To find out which thickness of a film with (11-20) faces brought the density of states near the Fermi level of TaWN2 (P-6m2) to 0.60 states/eV per atom (within 0.03 states/eV per atom), I did a series of calculations in VASP 6.6.1 with PBE. Runs were possible at 4.4, 5.8, 7.3 and 8.7 Å and at no other settings.

At 7.3 Å, the first result was 0.46 states/eV per atom. Too low, and one point was not enough to know the direction. A second run at 5.8 Å gave 0.60 states/eV per atom. Since that was close enough to 0.60 states/eV per atom, no further runs were needed.